Question: which of 11 tin-doped crystals has a substitution energy of 0.663 eV, within 0.050 eV? The substitution energy is calculated for one candidate at a time with PBE+D3(BJ) in the unnamed code.

For each candidate, the change in volume per atom is already known from earlier calculations:

| candidate | crystal structure | defect | change in volume (%) |
|---|---|---|---|
| InSe | P6_3/mmc | Sn-doped, cell of 32 atoms | 0.605 |
| SiS2 | Ibam | Sn-doped, cell of 48 atoms | 1.329 |
| PdBi2 | I4/mmm | Sn-doped, −1.2% biaxial strain in the (001) plane, cell of 27 atoms | −0.573 |
| Ga3InSe2S2 | P3m1 | Sn-doped, cell of 32 atoms | 0.544 |
| Bi8TeSe3 | P3m1 | Sn-doped, cell of 48 atoms | −0.564 |
| GaIn2Se3 | P1 | Sn-doped, cell of 36 atoms | 1.379 |
| Bi2SO5 | Aem2 | Sn-doped, cell of 32 atoms | 0.185 |
| Bi3SbTe3Se3 | Cm | Sn-doped, cell of 30 atoms | −0.764 |
| Ga3InSe3S | P3m1 | Sn-doped, cell of 32 atoms | 0.507 |
| BiSbTe2Se | P1 | Sn-doped, cell of 30 atoms | −1.192 |
| NbW3Te8 | Pm | Sn-doped, cell of 48 atoms | 1.328 |

Guided by earlier results for tin-doped crystals, where a larger change in volume per atom mostly came with a higher substitution energy, the search picks candidates accordingly.

1. Run 1: Sn-doped Bi3SbTe3Se3, with 0.119 eV.
2. The value is below target. A larger change in volume per atom should help, so Sn-doped Bi2SO5 (change in volume per atom 0.185 %) was run next and gives 0.689 eV.

The crystal meets the requirement, so no further candidates are checked. Total: two runs.